Screening crystals that contain aluminium by electronic permittivity

The target is an electronic permittivity of 6.9, with a tolerance of 0.2, among 13 crystals that contain aluminium. Each candidate is calculated separately with PBEsol in VASP 6.6.1. The band gap of each candidate is already known from earlier calculations:

| candidate | structure | band gap (eV) |
|---|---|---|
| ScAl2GaO6 | P-3m1 | 3.37 |
| YAl2Ga3N6 | P-4m2 | 1.66 |
| Sc2AlGaInN5 | Imm2 | 1.38 |
| ZnAlInO4 | R3m | 1.78 |
| LiAlO2 | Pna2_1 | 4.93 |
| AlGa4AsP4 | Imm2 | 1.36 |
| Al3InP4 | Amm2 | 1.27 |
| ScAlB2N4 | R3m | 2.26 |
| La2ScAlO6 | R-3 | 4.39 |
| Sc2AlN3 | I-4m2 | 2.01 |
| AlGaO3 | R-3c | 2.99 |
| Al8As7P | Pmm2 | 1.27 |
| YAl2InN4 | P-42m | 1.31 |

Earlier results for crystals that contain aluminium show that those with a larger band gap mostly have a lower electronic permittivity. That guides the choice of the next candidate.

I started with ZnAlInO4 and got an electronic permittivity of 4.1. The result is below the target, so I moved to a crystal with a smaller band gap, namely Al3InP4 at 1.27 eV. It gives 8.9. Drawing a straight line through the last two results gives a band gap of roughly 1.48 eV. The closest remaining match is Sc2AlGaInN5 at 1.38 eV, with a result of 8.6. That is too high, so the next pick has a larger band gap: YAl2Ga3N6, with 1.66 eV. It gives 6.0. The closest we got was 6.0 for YAl2Ga3N6. Based on the computed values and the rule the search followed, the band gap we are looking for should lie between 1.38 eV and 1.66 eV. There is no untried candidate in that range, so the search stops here.